# Selecting a crystal by effective electron mass from crystals that contain nitrogen

We search 11 crystals that contain nitrogen for an effective electron mass of 0.37 mₑ, within 0.01 mₑ, running SCAN in GPAW on a single candidate at each step. All calculations use structures relaxed beforehand with r2SCAN. Earlier calculations provide the following values of the band gap for the candidates.

| candidate | structure | band gap (eV) |
|---|---|---|
| Si3GeN4O2 | P1 | 4.8 |
| Ge2N2O | Cmc2_1 | 3.3 |
| SiGeN2O | Cc | 4.5 |
| YScBN3 | Imm2 | 1.1 |
| SiGe3N4O2 | P1 | 3.8 |
| YScInN3 | Imm2 | 1.6 |
| AlGa2BN4 | Pm | 3.0 |
| YGaN2 | P3m1 | 1.2 |
| MgGeN2 | R-3m | 2.9 |
| Si2N2O | Cmc2_1 | 5.6 |
| Au3N | ReO3 type | 0.4 |

Among crystals that contain nitrogen, a larger band gap mostly goes with a larger effective electron mass, according to earlier results. The search uses this to choose among the candidates. The first candidate is AlGa2BN4, with an effective electron mass of 0.35 mₑ. This is too low, so the next candidate has a larger band gap: Ge2N2O, at 3.3 eV. It gives 0.31 mₑ. Contrary to the rule of thumb, Ge2N2O lands further from the target, which shows that the band gap is not the only factor. We continue. Since the value is too low, the next choice is Si3GeN4O2, with a larger band gap of 4.8 eV. The calculation returns 0.49 mₑ. From a straight line through the two latest points, the target lies at a band gap of about 3.8 eV. Among the rest, SiGe3N4O2 with 3.8 eV is closest. It returns 0.37 mₑ. This result meets the target: SiGe3N4O2 gives 0.37 mₑ, found after four runs.